The biaxial strain in the (010) plane at which the density of GaIn5As6 (Pm) attains 5.286 g/cm³, within 0.010 g/cm³, was located by means of PBE calculations in GPAW. Runs are available at -1.5, -0.75, 0, +0.75 and +1.5 % and at no other settings.

The search started at 0 %, where the value obtained was 5.310 g/cm³. It is known that stretching a crystal usually lowers its density. With the current value too high, the search moved to +0.75 %, where the result was 5.257 g/cm³. Although the target of 5.286 g/cm³ is bracketed by the results for 0 % and +0.75 %, two neighbouring settings, neither lies within the tolerance, so the search stops without a match. The closest result is 5.310 g/cm³, obtained with 0 %. Interpolating linearly, the target would be reached at roughly +0.34 %.